We determine, with PBEsol calculations in VASP, the thickness of a film with (110) faces that brings the surface energy of AlIr (CsCl type) to 2.02 J/m² within 0.01 J/m². Calculations are available only at 4.2, 8.5, 12.7 and 16.9 Å.

At 12.7 Å, the first run yields 2.05 J/m². Being above the target, this result alone does not show which way to move. A run at 8.5 Å gives 2.17 J/m². The value moved away from the target. A run on the other side, at 16.9 Å, gives 2.02 J/m². This meets the target of 2.02 J/m² within the tolerance, and no further runs are needed.